## Screening crystals of space group Ama2 for a target shear modulus

Among 12 crystals of space group Ama2, I looked for one with a shear modulus of 89.0 GPa within 3.0 GPa, calculating the shear modulus with PET-OMAD-S in UPET for one candidate at a time. From earlier calculations, I compiled the volume per atom of all candidates, as listed below.

```
candidate      volume per atom (Å³)
ZnCuAgSnTe4                   29.68
Zn2SnPbSb2As2                 28.47
TaNbC2                        11.33
Cd2SiSnAs4                    25.94
Li2HgSiSe4                    23.86
CdCu2SnTeSe3                  25.32
NbV2As                        14.13
Ta2PtW                        16.41
Al2CdTe2Se2                   28.61
ZnSnAs2                       25.03
Cu2AuSn                       15.66
CdCu2SnSe4                    24.04
```

Within crystals of space group Ama2, earlier calculations show that the shear modulus mostly moves against the volume per atom, such that a larger volume per atom means a lower shear modulus. The search followed this trend.

The search opened with CdCu2SnSe4, which yielded 15.1 GPa.

That is too low. Moving to a smaller volume per atom, I calculated TaNbC2, whose volume per atom is 11.33 Å³, and found 119.0 GPa.

Drawing a straight line through the two most recent points, I expect the target at a volume per atom of roughly 15.00 Å³. I therefore calculated Cu2AuSn, whose volume per atom of 15.66 Å³ is the closest left, and obtained 27.6 GPa.

A linear estimate from the last two results places the target near a volume per atom of 12.75 Å³. The nearest remaining candidate is NbV2As, with 14.13 Å³, which gave 90.3 GPa.

This agrees with 89.0 GPa within the tolerance, so no further candidates needed to be examined.